## Sheets that contain oxygen screened for a target electron affinity

Target: electron affinity of 5.009 eV, within 0.100 eV, among 11 sheets that contain oxygen. Method HSE06@PBE, program GPAW, one candidate per run. Prior to these calculations, all structures had been relaxed with PBE+D3(BJ).

For reference, the band gap of each candidate, known from previous calculations, is tabulated here.

```
candidate          form  band gap (eV)
SnPbO2         2 layers           2.44
WMoO4          2 layers           1.76
CaCdH4O4   single layer           4.44
LaIO       single layer           5.34
PtO2           2 layers           3.04
SrH4O3     single layer           6.07
Hg2GeO4        2 layers           3.70
Si2CO2         3 layers           3.95
InBrO          2 layers           3.27
Bi2BrClO2  single layer           3.54
ZnWO4          2 layers           5.25
```

The selection was guided by earlier results for sheets that contain oxygen, according to which those with a larger band gap mostly have a smaller electron affinity.

Starting with Si2CO2, an electron affinity of 3.983 eV is obtained. To raise the value, PtO2 is calculated (band gap 3.04 eV, smaller): 5.081 eV. PtO2 meets the target with 5.081 eV, after two runs.